I search for the biaxial strain in the (111) plane that gives AlRu (CsCl type) a volume per atom of 12.910 Å³ (tolerance 0.030 Å³), calculating with PBEsol in Quantum ESPRESSO. My calculations are restricted to -1.5, -0.75, 0, +0.75 and +1.5 %, so the answer has to come from those runs.

First run at 0 %: 13.168 Å³.
Stretching a crystal usually gives it more volume. With the current value too high, that points me to -1.5 %, and the run there gives 12.908 Å³.
The result matches the target of 12.910 Å³ closely enough, so I end the search.